The mean nearest-neighbour distance across crystals of space group Pmn2_1 and how to locate a target value

Among 10 crystals of space group Pmn2_1, we look for a mean nearest-neighbour distance of 1.37 Å, within 0.03 Å. The mean nearest-neighbour distance of each candidate is calculated in turn, with PBEsol in VASP 6.6.1.

For every candidate we already know the mean atomic mass, as the following table shows.

```
candidate   mean atomic mass (u)
AlCd2AgS4                     61
Pd4SiGe                       88
GaInSbP                       84
In2PBr                        85
PtRu                         148
GaInSbN                       80
MgCdSn2O6                     47
Co2NiCuPt2                   105
FeHO2                         22
YTaO4                         56
```

Among crystals of space group Pmn2_1, a higher mean atomic mass has mostly gone with a larger mean nearest-neighbour distance in earlier results. This tells us where to look first.

We begin with AlCd2AgS4, which gives 2.35 Å. The result is above the target, so the next candidate should have a lower mean atomic mass. We take MgCdSn2O6, whose mean atomic mass is 47 u, and get 2.08 Å. Too high. We therefore choose FeHO2, with a lower mean atomic mass of 22 u, and obtain 1.35 Å. So this crystal fits the target within the tolerance, and we stop here.